### Finding the strain along [010] under uniaxial stress that gives Pb2SeS (Pmm2) a target volume per atom

At which strain along [010] under uniaxial stress does the volume per atom of Pb2SeS (Pmm2) reach 26.38 Å³, within 0.07 Å³? We answer this with PBEsol calculations in Quantum ESPRESSO 7.5. Only -3, -1.5, 0, +1.5 and +3 % can be chosen as settings for a run.

The starting run at 0 % comes out at 27.03 Å³.

So far the result is too high. We know that stretching a crystal usually gives it more volume, and this tells us which side to move to. The next setting is −3 %, and it gives 26.37 Å³.

That is within the tolerance, and the search ends here.

By interpolation, the setting for exactly 26.38 Å³ is about −2.95 %.